Target: a Fermi velocity of 10.360 ×10⁵ m/s for Ga2BiAs (P-4m2), within 0.010 ×10⁵ m/s. Parameter: pressure. Method: PBEsol in the unnamed code. Runs are limited to 0, 0.5, 1, 1.5 and 2 GPa.

Run 1 at 0 GPa gives 10.101 ×10⁵ m/s. Run 1 was made at an extreme setting. Its result falls short of the target, which leaves the settings on one side as the only candidates. 0.5 GPa follows and yields 10.157 ×10⁵ m/s. The linear estimate is 2.31 GPa. The next run is therefore at 2 GPa, and it gives 10.357 ×10⁵ m/s. This is within the tolerance, and the search ends.